The search is among 11 films with (11-20) faces that contain nitrogen. The target is an electron affinity of 3.444 eV, within 0.060 eV. Calculations are made singly, with PBEsol in GPAW. A separate method, PBE, was used earlier to relax the structures. For each candidate, band gap has already been calculated. The results are given in the table.

| candidate | crystal structure | film | band gap (eV) |
|---|---|---|---|
| Al5In2N7(11-20) | – | 11 Å, In at the surface | 1.29 |
| Al5Ga3In2N10(11-20) | – | 8 Å, In at the surface | 1.25 |
| AlN(11-20) | wurtzite | 6.3 Å | 2.76 |
| GaAlN2(11-20) | P3m1 | 7.9 Å | 2.07 |
| InN(11-20) | wurtzite | 3.6 Å | 1.08 |
| BN(11-20) | wurtzite | 5.1 Å | 3.85 |
| Ga2PN(11-20) | R3m | 3.6 Å | 2.27 |
| AlBPN(11-20) | P3m1 | 11.1 Å | 1.48 |
| Sc3Al2BN6(11-20) | – | 9 Å, B at the surface | 0.78 |
| B2PN(11-20) | R3m | 5.8 Å | 1.11 |
| LiYNCl(11-20) | R3m | 3.5 Å | 2.07 |

It has been found for films with (11-20) faces that contain nitrogen that, where the band gap is larger, the electron affinity is mostly smaller. This guides the search.

First, Al5Ga3In2N10(11-20) is calculated. The result is 4.013 eV.

This is too high. So a crystal with a larger band gap is taken next: GaAlN2(11-20), with 2.07 eV. It gives 3.693 eV.

A straight line through the last two results puts the target at a band gap of about 2.71 eV. Of the crystals left, AlN(11-20) comes nearest, with 2.76 eV. It gives 3.135 eV.

The target is placed at a band gap of about 2.38 eV by a straight line. The nearest candidate left is Ga2PN(11-20), with 2.27 eV. It gives 3.467 eV.

The crystal sought has therefore been found.